Target: an ionisation energy of 4.323 eV for Mg2SnS3 (P-3m1), within 0.040 eV. Setting to vary: thickness of a film with (10-10) faces. Each value is calculated with r2SCAN+D3(BJ) in the unnamed plane-wave code. The available settings are 6.6, 9.8, 13.1 and 16.4 Å. No other values can be run.

The search begins at 6.6 Å, where the value is 5.987 eV. The first run used the setting at one end of the range, and its value came out too high. Only settings on one side remain, so 13.1 Å is next. It gives 4.201 eV. So the answer lies between 6.6 Å and 13.1 Å. Next we try 9.8 Å. Result: 4.301 eV. This is within the tolerance. The search ends after three runs.